Selecting from crystals of three elements by mean nearest-neighbour distance

Among 15 crystals of three elements, one with a mean nearest-neighbour distance of 2.89 Å (tolerance 0.04 Å) is sought. The mean nearest-neighbour distance is calculated candidate by candidate using r2SCAN+rVV10 in VASP.

Known values of mean atomic mass for the candidates are as follows.

```
candidate  structure  mean atomic mass (u)
ScHfSn        P4/nmm                 114.1
GeSnSe2       P2_1/m                  87.3
ScBN2           Cmm2                  20.9
AlGa2P3         P3m1                  43.2
Ga2Ge2Se5      P-3m1                  75.5
LaNi2Ge2      I4/mmm                  80.3
Sc2Ge2S5       P-3m1                  43.9
AlSiTe          R-3m                  60.9
ZnGeSe          P3m1                  72.3
GeSb2S4         R-3m                  63.5
WMoS4          P-6m2                  68.0
Ga2AsP         P-4m2                  61.3
In2GeTe4        R-3m                 116.1
V2FeMo       Heusler                  63.4
TiPbC2          P3m1                  69.8
```

In earlier results for crystals of three elements, those with a higher mean atomic mass have mostly had a larger mean nearest-neighbour distance. This trend, which holds for crystals of three elements, is used to guide the choice.

The first calculation, for TiPbC2, gives a mean nearest-neighbour distance of 2.02 Å.

Too low, so In2GeTe4 is chosen next for its higher mean atomic mass of 116.1 u. Its result is 2.91 Å.

This is the crystal being sought, so the search ends here.